Using r2SCAN in VASP, we will search for the pressure at which the mean nearest-neighbour distance of AgAsSe2 (R-3m) comes to 2.7469 Å, allowing a deviation of 0.0010 Å. For this question, the allowed settings are 0, 0.5, 1, 1.5 and 2 GPa. A run at any other setting is not possible.

To begin, a run at 0 GPa yields 2.7526 Å. So far the value is too high. Since pressure usually brings the atoms closer together, the next setting should lie on the side this points to, so we try 0.5 GPa. It gives 2.7470 Å. Here the result matches the target of 2.7469 Å within the tolerance, and the search ends.